The question is which of 10 crystals that contain sulfur has a density of 8.46 g/cm³, within 0.20 g/cm³. The density is calculated with PBE+D3(BJ) in VASP, one candidate at a time. Already known for each candidate is the mean atomic mass, listed as follows.

| candidate | mean atomic mass (u) |
|---|---|
| Pt4SeS7 (P3m1) | 90.3 |
| MoSnSe2S2 (P-6m2) | 72.8 |
| BaS2 (Cmmm) | 67.2 |
| Zr2HfSnS8 (P2/m) | 61.3 |
| ReW2MoS8 (P3m1) | 75.5 |
| Hf5Se2S8 (P-3m1) | 87.1 |
| YBiS2O (P4/nmm) | 75.6 |
| ZrSnSe2S2 (P2/m) | 72.0 |
| WSnS4 (P-6m2) | 71.8 |
| NbW3Se6S2 (Pm) | 98.5 |

In crystals that contain sulfur, as earlier results show, the density mostly rises with the mean atomic mass, being higher where the mean atomic mass is higher, and the choice follows this.

Starting with Zr2HfSnS8, the result is 4.61 g/cm³. This result is too low, so a crystal with a higher mean atomic mass is taken next: Pt4SeS7, with a mean atomic mass of 90.3 u. It gives 8.50 g/cm³. With this value inside the tolerance, the search is complete after two runs.